**Strain along [010] under uniaxial stress needed for a chosen density in KLiTa2O6 (Pmm2)**

The aim here is to find the strain along [010] under uniaxial stress at which KLiTa2O6 (Pmm2) has a density of 6.408 g/cm³, to within 0.005 g/cm³. The runs were done with PBE in VASP 6.6.1. Bear in mind that we can only look at -1.6, -0.8, 0, +0.8 and +1.6 %, since those are the settings for which runs can be done here.

The first run, at 0 %, gives 6.464 g/cm³.

The value so far is too high. Since stretching a crystal usually lowers its density, the next setting to try is +1.6 %, which gives 6.409 g/cm³. This is within the tolerance of the target, so the search stops here after two runs.